The search described here concerns the share of Cd replaced by Zn at which the lattice parameter c of HgCdTe2 (P3m1) attains 14.77 Å, allowing a deviation of 0.02 Å. It relies on calculations with PBEsol, run in Quantum ESPRESSO. Calculations can be performed only at the following settings: 0, 25, 50, 75 and 100 %.

The starting point is 100 %, which gives 14.68 Å. A result below the target at the outermost setting leaves only one direction open for the search. The calculation proceeds to 50 %, which gives 14.86 Å. The last two runs, joined by a straight line, indicate the target at roughly 75 %. The closest setting that can be used is 75 %, where the result is 14.78 Å. This value lies within the tolerance, and the search concludes.

All of the runs are collected below, in the sequence in which they were made.

| share replaced (%) | c (Å) |
|---|---|
| 100 | 14.68 |
| 50 | 14.86 |
| 75 | 14.78 |